Runs with EAM in LAMMPS 22 Jul 2025 were used to locate the strain along [0001] under uniaxial stress at which the density of Ta2W4Mo (R-3m) equals 17.42 g/cm³ to within 0.02 g/cm³. The set of possible settings is fixed: -2.4, -1.2, 0, +1.2 and +2.4 %.

Starting at 0 %, the result is 17.29 g/cm³. So far the value is too low. The next setting follows from the fact that stretching a crystal usually lowers its density, which points to -1.2 %. Its result is 17.38 g/cm³. The direction was right, but the step was too small. Going further to -2.4 % gives 17.48 g/cm³. Settings -2.4 % and -1.2 % are neighbours, and their results enclose 17.42 g/cm³. Neither is close enough. The nearest result is 17.38 g/cm³, from -1.2 %. Drawing a straight line between the two, the target would be reached near -1.7 %.

The table below lists every run from the steps above in chronological order.

```
strain (%)  density (g/cm³)
0                     17.29
-1.2                  17.38
-2.4                  17.48
```